**Determination of the biaxial strain in the (0001) plane at which CuRh (WC type) attains a specified in-plane stress**

Calculations with PBEsol, carried out in VASP, were used to determine the biaxial strain in the (0001) plane at which the in-plane stress of CuRh (WC type) equals 7.63 GPa within 0.90 GPa. Results exist for the settings -2, -1, +1 and +2 % only. Intermediate settings were not computed.

The search begins at −1 %, where the result is −4.68 GPa. As more stretching needs more tensile stress, and the value obtained so far was too low, the search continued with +2 %. The result was 7.65 GPa. With 7.65 GPa at +2 %, the target of 7.63 GPa is met. In total, two runs were required.